Target: a change in volume per atom of 5.2 %, within 0.2 %, among 13 antimony-doped crystals. Each candidate is calculated in turn using r2SCAN in VASP 6.6.1.

Earlier calculations supply the distance to the site's neighbours for the candidates, tabulated here.

```
candidate  crystal structure                      defect  mean distance to neighbours (Å)
Cs2TeI6                Fm-3m  Sb-doped, cell of 36 atoms                           2.9485
CdP2                  Pna2_1  Sb-doped, cell of 24 atoms                           2.4850
Mg2SiO4               Cmc2_1  Sb-doped, cell of 42 atoms                           2.0878
Si2Ge                     Pm  Sb-doped, cell of 24 atoms                           2.5881
MgSiN2                 I-42d  Sb-doped, cell of 40 atoms                           2.3366
BP                  wurtzite  Sb-doped, cell of 72 atoms                           2.1633
Si11Sn                  P3m1  Sb-doped, cell of 48 atoms                           2.5785
Si3Ge3N8                Imm2  Sb-doped, cell of 28 atoms                           2.0663
Zn4GeSnO8              F-43m  Sb-doped, cell of 28 atoms                           2.2414
Si4GeC                  P3m1  Sb-doped, cell of 24 atoms                           2.4286
BaCu2As2              I4/mmm  Sb-doped, cell of 25 atoms                           2.6491
Al4As3P                 Pmm2  Sb-doped, cell of 32 atoms                           2.6120
Si3Sn                  P-6m2  Sb-doped, cell of 32 atoms                           2.6320
```

Among antimony-doped crystals, a larger distance to the site's neighbours has mostly gone with a smaller change in volume per atom in earlier results. The choice follows this. The search starts with Sb-doped Si11Sn, which gives 1.0 %. That is too low. The next candidate has a smaller distance to the site's neighbours: Sb-doped Mg2SiO4 (2.0878 Å), which gives 5.2 %. The search ends with this crystal, which meets the target after two runs.